The target is a formation energy of -1.1820 eV/atom for Nb4N5 (I4/m). A deviation of up to 0.0050 eV/atom is acceptable. We change the share of Nb replaced by V and calculate with r2SCAN in VASP. Only the following settings can be chosen for a run: 0, 25, 50, 75 and 100 %.

Our starting point is 100 %. There the calculation gives -1.1576 eV/atom.

The first run sat at one end of the range of settings, and its result came out too high. That leaves settings on one side only. The next run, at 75 %, gives -1.1701 eV/atom.

Draw a straight line through the last two runs. It reaches the target at about 51 %. The nearest available setting is 50 %, which gives -1.1972 eV/atom.

We are left with two neighbouring settings, 50 % and 75 %. Their results enclose the target, -1.1820 eV/atom. Still, neither is close enough. The best we have is 75 %, which gives -1.1701 eV/atom. A linear estimate puts the target at about 64 %.